## Finding a chosen cohesive energy in one of the crystals of two elements

The task is to find a crystal with a cohesive energy of 2.695 eV/atom, within 0.100 eV/atom, among 11 crystals of two elements. Calculations run one by one with Hartree-Fock in VASP 6.6.1. Structures come from an earlier relaxation with AFQMC. Already available for all candidates: the mean atomic mass.

```
candidate           mean atomic mass (u)
SrO (rock salt)                    51.81
SiC (zinc blende)                  20.05
ZnSe (zinc blende)                 72.18
CaF2 (fluorite)                    26.02
SrF2 (fluorite)                    41.87
BP (zinc blende)                   20.89
PbF2 (fluorite)                    81.73
CdTe (zinc blende)                120.00
GeC (zinc blende)                  42.32
CdS (zinc blende)                  72.23
GaAs (zinc blende)                 72.32
```

Known trend for crystals of two elements: as mean atomic mass rises, cohesive energy mostly falls. The choice of candidates follows this.

The search starts with BP, which gives 3.402 eV/atom.

That is too high. Next comes a crystal with a higher mean atomic mass: GeC, at 42.32 u. It gives 3.367 eV/atom.

The value is too high, so the search moves to a higher mean atomic mass. SrO has 51.81 u, and its result is 3.330 eV/atom.

The result is above the target. ZnSe has a higher mean atomic mass (72.18 u) and is tried next. It gives 1.758 eV/atom.

End of search. The mean atomic mass of the wanted crystal should be between 51.81 u and 72.18 u. That estimate rests on the results and on the search rule. No untried candidate falls in this range. The closest result came from SrO: 3.330 eV/atom. Total: four runs.